**Identifying one of the crystals that contain tantalum with a specified formation energy**

Target for this search: a formation energy of -1.73 eV/atom, within 0.10 eV/atom, among 11 crystals that contain tantalum. The candidates are calculated one by one with PBEsol in VASP.

Earlier calculations provide the mean nearest-neighbour distance for every candidate, as given in the following table.

| candidate | structure | mean nearest-neighbour distance (Å) |
|---|---|---|
| Ta5NbAs2P4 | Cm | 2.52 |
| Ti4TaC5 | I4/mmm | 2.13 |
| TaNbVC3 | Imm2 | 2.15 |
| Ti2TaGe6 | C222 | 2.65 |
| TaW3Si7Ge | Cm | 2.61 |
| TaWMo2Si8 | Cmm2 | 2.61 |
| TaNO | P2_1/c | 2.02 |
| TaWC | P3m1 | 2.14 |
| Ti2TaNbO8 | Pnc2 | 1.98 |
| Sr2LaTaO6 | Pmm2 | 2.10 |
| ScTaSn2O6 | Fm-3m | 2.16 |

Previous results for crystals that contain tantalum point to a common tendency, namely that a larger mean nearest-neighbour distance mostly accompanies a higher formation energy. This informs the choice. First, Ti2TaNbO8 was calculated, giving -2.92 eV/atom. The value lies below the target. The next calculation was for ScTaSn2O6, which has a larger mean nearest-neighbour distance (2.16 Å), and the result was -2.34 eV/atom. The result falls short of the target. The next candidate is therefore Ta5NbAs2P4, whose mean nearest-neighbour distance is larger at 2.52 Å. Its result was -0.89 eV/atom. The search ends here without a match. On the results so far and the rule that guided the search, the wanted crystal should have a mean nearest-neighbour distance between 2.16 Å and 2.52 Å, yet none of the untried candidates falls in that range. The closest result was that of ScTaSn2O6, at -2.34 eV/atom.